# Finding the pressure that gives BaZrAl4Au4 (P4mm) a chosen lattice parameter a

For BaZrAl4Au4 (P4mm), the task is to find the pressure at which the lattice parameter a equals 4.34 Å to within 0.01 Å. The runs below are PBE calculations done in VASP 6.6.1. The set of allowed settings is limited to 0, 2, 4, 6 and 8 GPa.

The first run, at 0 GPa, gives 4.41 Å. We know that pressure usually shortens the lattice parameters. With the current value too high, this points to 4 GPa as the next setting, which gives 4.34 Å. This meets the tolerance, and the search finishes.